The question addressed here is what biaxial strain in the (001) plane gives ZrHf2S6 (C2/m) a density of 5.758 g/cm³, to within 0.030 g/cm³. Each step is a calculation with PBE+D3(BJ), carried out in VASP. The available settings are limited to -3, -1.5, 0, +1.5 and +3 %.

The first run, at 0 %, gives 5.470 g/cm³. The value so far is too low. Since stretching a crystal usually lowers its density, the next run used -1.5 %, which gave 5.608 g/cm³. From a linear estimate the target should lie at roughly -3.1 %. The run is made at -3 %, the closest available setting, and returns 5.755 g/cm³. As this is close enough to the target of 5.758 g/cm³, no further runs were needed.